The aim is to locate the biaxial strain in the (001) plane for which the onset of strong absorption of MgSe (zinc blende) comes to 4.87 eV within 0.01 eV, using HSE06 in VASP 6.6.1. Keep in mind that the available settings are limited to -3, -1.5, 0, +1.5 and +3 %.

At +3 %, the first result is 4.72 eV. The first run used the setting at the very end of the range, and its result was too low, so the search continued with the settings on the only side left, beginning with 0 %. It gave 4.83 eV. Following a linear estimate based on the last two runs, the target lies near -1.1 %. The nearest available choice, -1.5 %, gives 4.87 eV. The result is within the tolerance, which ends the search after three runs.